Question: at which biaxial strain in the (10-10) plane does the minimum direct gap of BeO (wurtzite) reach 7.52 eV, within 0.02 eV? Calculations with revPBE+D3(BJ) in SIESTA 5.4.2 answer it. Runs are available only at 0, +0.8, +1.6 and +2.4 %.

At +1.6 %, the first run gives 7.33 eV. The value is below the target. With one run the direction is not known, so the second run is at +0.8 %. Result: 7.53 eV. This is within the tolerance. The search ends. By interpolation between runs, the setting for exactly 7.52 eV is about +0.840 %.